We sought, among 10 crystals that contain carbon, one with a transverse speed of sound of 5.081 km/s, within 0.060 km/s. The transverse speed of sound was calculated for one candidate at a time, using PET-MAD-S 1.6 in UPET 0.3.1. Known values of the mean atomic mass for all candidates are given in the following table.

```
candidate          mean atomic mass (u)
SnPbC2 (P3m1)                        87
Hf4TiC2N3 (R3m)                      83
TiTaNbC3 (I4mm)                      60
Nb6AlSiC4 (P-6m2)                    55
TaNb3WC5 (R3m)                       70
Nb2VC3 (Immm)                        45
Ta3MoC4 (Pmmm)                       86
NbSi2C3 (P3m1)                       31
Hf2VCN2 (P3m1)                       75
ZrTa4C5 (C2/m)                       88
```

Guided by earlier results for crystals that contain carbon, candidates were chosen on the basis that a higher mean atomic mass mostly goes with a lower transverse speed of sound among them.

The first candidate, Hf4TiC2N3, gives a transverse speed of sound of 3.665 km/s. With the value below the target, we turned to Nb2VC3, whose mean atomic mass is lower at 45 u, giving 4.707 km/s. Following the linear estimate of about 31 u for the mean atomic mass, the next candidate was NbSi2C3 (31 u), which yields 5.049 km/s. Since its value matches the target of 5.081 km/s within the tolerance, this crystal is the one that was looked for.